Calculations with PBEsol in GPAW 26.7.0 are used to find the biaxial strain in the (100) plane at which HfAlTlBi2 (P-4m2) has a mean nearest-neighbour distance of 2.9855 Å, within 0.0010 Å. Runs are restricted to -2.4, -1.6, -0.8 and 0 %.

The search is started at -1.6 %, where 2.9682 Å is obtained. Because stretching a crystal usually moves its atoms apart, and the value so far is too low, the search was moved to -0.8 %. A value of 2.9762 Å was found. A straight-line estimate through the last two points gives about +0.13 %. The nearest available setting is 0 %, and it yields 2.9848 Å. This meets the target: at 0 %, a value of 2.9848 Å is obtained.